For Fe2As (P4/nmm), we look for the thickness of a film with (100) faces that brings the maximum atomic spin moment to 2.509 μB, allowing a deviation of 0.010 μB, and we do so by running PBEsol calculations in GPAW 26.7.0. The calculations, however, can be carried out only at 3.6, 5.4, 7.1 and 8.9 Å, so any answer has to come from among these settings.

The first run, at 5.4 Å, gives 2.426 μB.

We are below the target and need a second point to see which way to go. At 3.6 Å the calculation gives 2.245 μB.

The last step went the wrong way, so we turn to the other side, to 8.9 Å. It gives 2.513 μB.

That falls within the tolerance, so no further runs are needed, and the search is complete after three runs.